We want the pressure at which Fe5Ni2Pt3 (P4/mmm) has a density of 13.146 g/cm³, give or take 0.030 g/cm³, and find it with PBEsol in VASP. Any answer must be taken from the settings that can actually be run, which are 0, 2.5, 5 and 10 GPa.

A first calculation at 10 GPa yields 13.676 g/cm³. So far the result is too high, and we know that pressure raises the density. That points to 2.5 GPa as the next setting. It gives 13.275 g/cm³. A linear estimate from the last two runs gives about 0.1 GPa. The nearest setting we can use is 0 GPa, and it yields 13.128 g/cm³. This meets the target of 13.146 g/cm³ within the tolerance, so no further runs are needed.